# Searching among crystals of three elements for a crystal with a chosen maximum zone-centre phonon frequency without LO shift

This workflow searches 13 crystals of three elements for one whose maximum zone-centre phonon frequency without LO shift equals 275.4 cm⁻¹ to within 30.0 cm⁻¹, calculating candidates one after another with MACE-MPA-0+D3(BJ) in MACE.

As a starting point, the workflow draws on earlier calculations of the volume per atom, listed here for every candidate.

<table>
<tr><th>candidate</th><th>structure</th><th>volume per atom (Å³)</th></tr>
<tr><td>Zn4TeSe3</td><td>Cm</td><td>24.1</td></tr>
<tr><td>In4Se3S</td><td>Pm</td><td>29.4</td></tr>
<tr><td>Al4GaP5</td><td>Imm2</td><td>20.2</td></tr>
<tr><td>SnTeO4</td><td>Cmmm</td><td>13.6</td></tr>
<tr><td>Li2MgO2</td><td>P-3m1</td><td>8.5</td></tr>
<tr><td>Sc7AlN8</td><td>Fmm2</td><td>12.7</td></tr>
<tr><td>HfIN</td><td>R-3m</td><td>20.5</td></tr>
<tr><td>LiNO2</td><td>Imm2</td><td>10.3</td></tr>
<tr><td>Si4SnC5</td><td>R3m</td><td>11.4</td></tr>
<tr><td>CsNbO3</td><td>Amm2</td><td>18.9</td></tr>
<tr><td>WMoTe4</td><td>Cm</td><td>24.9</td></tr>
<tr><td>Bi4Te3S3</td><td>P2/m</td><td>30.0</td></tr>
<tr><td>Ca3SnO</td><td>Pm-3m</td><td>22.2</td></tr>
</table>

For crystals of three elements, a larger volume per atom has mostly been found together with a lower maximum zone-centre phonon frequency without LO shift in earlier results. The search uses this to decide which candidate to calculate next.

The search starts with Li2MgO2, and the calculation gives 585.9 cm⁻¹.

Since the result lies above the target, a crystal with a larger volume per atom is taken next: SnTeO4, at 13.6 Å³, which gives 606.3 cm⁻¹.

Against the rule of thumb, the result for SnTeO4 lies further from the target than before, so the volume per atom does not account for everything. The search proceeds. With the last result too high, HfIN is chosen next for its larger volume per atom of 20.5 Å³. Its calculation gives 561.8 cm⁻¹.

With the last result too high, In4Se3S is chosen next for its larger volume per atom of 29.4 Å³. Its calculation gives 267.9 cm⁻¹.

Since the result lies within the tolerance around the target of 275.4 cm⁻¹, this crystal is the one sought, and the search is complete.